**Candidates for a given mean nearest-neighbour distance from crystals that contain phosphorus**

The goal is to find, among 9 crystals that contain phosphorus, a crystal with a mean nearest-neighbour distance of 2.7786 Å. A deviation of 0.0200 Å is accepted. The mean nearest-neighbour distance of each candidate is computed separately with PBEsol in VASP. The following table gives the mean atomic mass of all candidates. These values were available before the search.

| candidate | structure | mean atomic mass (u) |
|---|---|---|
| Sn2AsP | P4/mmm | 86 |
| Al4AsP3 | P6_3mc | 34 |
| Cu3PS4 | Pmc2_1 | 44 |
| GeP2Te4 | I-4m2 | 92 |
| GaIn3Sb2P2 | Fmm2 | 90 |
| AlGaIn2P4 | Pm | 56 |
| BaPd2AsP | P4/mmm | 91 |
| Al6Sb3As2P | P3m1 | 59 |
| Al2InBSb2P2 | Pmm2 | 61 |

Earlier results for crystals that contain phosphorus show that those with a higher mean atomic mass mostly have a larger mean nearest-neighbour distance. This trend guides the choice of candidates.

1. The calculation for BaPd2AsP comes first. It yields 2.6578 Å.
2. The result falls short of the target. So we choose GeP2Te4, whose mean atomic mass is higher at 92 u. Its result is 2.7697 Å.

This crystal meets the requirement. The search ends after two runs.